## Finding the pressure that gives Cr2AsP (P-6m2) the right Fermi velocity

The aim here is to find the pressure at which the Fermi velocity of Cr2AsP (P-6m2) reaches 2.99 ×10⁵ m/s, within 0.03 ×10⁵ m/s. Calculations with PBE in FLEUR MaX-R8.1 provide the answer. Runs are available at 0, 1.5, 3, 4.5 and 6 GPa and at no other settings.

A first calculation at 0 GPa yields 3.23 ×10⁵ m/s. The search began at the edge of the range, where the result turned out too high. That narrowed the options to settings on one side only, and the following run, with 1.5 GPa, gives 3.07 ×10⁵ m/s. That moved in the right direction without quite getting there, and a run further on at 3 GPa gives 2.94 ×10⁵ m/s. Settings 1.5 GPa and 3 GPa sit next to each other in the available range, and the target of 2.99 ×10⁵ m/s falls between their results. Neither is close enough to count, however. The best that can be offered is 3 GPa, which gives 2.94 ×10⁵ m/s, together with a linear estimate of about 2.4 GPa for where the target would be reached.